At which biaxial strain in the (111) plane does the band gap of MgZnAl4O8 (F-43m) reach 4.12 eV, within 0.03 eV? This is answered with PBE calculations in VASP. The available settings are -2, -1, 0, +1 and +2 %. Runs at other values are not possible.

A first calculation at 0 % gives 4.31 eV. This is too high, and one run does not show which way to go, so a second run is made at -1 %. It gives 4.38 eV. A straight line through the last two runs reaches the target at about +2.7 %. The nearest available setting is +2 %, which gives 3.91 eV. The linear estimate from the last two runs is about +0.7 %. The nearest setting that can be used is +1 %. It gives 4.11 eV. That is close enough to the target 4.12 eV, and the search ends after four runs.

All runs from this search are collected below in the order they were carried out.

\begin{tabular}{lr}
\hline
strain (\%) & band gap (eV) \\
\hline
0 & 4.31 \\
-1 & 4.38 \\
2 & 3.91 \\
1 & 4.11 \\
\hline
\end{tabular}